Among 11 crystals of space group C2/m, we seek one whose minimum direct gap is 1.887 eV, to within 0.100 eV. Each candidate is calculated in turn with LDA, using SIESTA. The geometries were not optimized anew: they had been relaxed beforehand with PBEsol. The table below gives the mean atomic mass of every candidate, which is known beforehand.

| candidate | mean atomic mass (u) |
|---|---|
| BiS2 | 91.0 |
| NaLiS2 | 23.5 |
| Zn2As2O7 | 35.7 |
| Li2GaBO4 | 19.8 |
| Al2O3 | 20.4 |
| ScInO3 | 41.6 |
| In2O3 | 55.5 |
| TaNO | 70.3 |
| Cd2As2O7 | 44.2 |
| Ga2O3 | 37.5 |
| Zr3Ti2O10 | 35.3 |

Earlier results for crystals of space group C2/m show that those with a higher mean atomic mass mostly have a smaller minimum direct gap. This guides the choice of the next candidate.

For In2O3, the first candidate, the minimum direct gap is found to be 0.771 eV. Too low a value calls for a lower mean atomic mass. The next candidate is Zr3Ti2O10, at 35.3 u, and it yields 2.470 eV. From a linear estimate based on the last two results, the target should lie at a mean atomic mass of about 42.2 u. The nearest candidate left is ScInO3 (41.6 u), which gives 2.889 eV. The rule of thumb fails for ScInO3, whose result lies further from the target. Other factors besides the mean atomic mass must play a part. We continue the search. As the result is too high, we proceed to Cd2As2O7, whose mean atomic mass of 44.2 u is higher. The calculation gives 1.836 eV. The value is within the tolerance of the target, and this crystal is the one sought.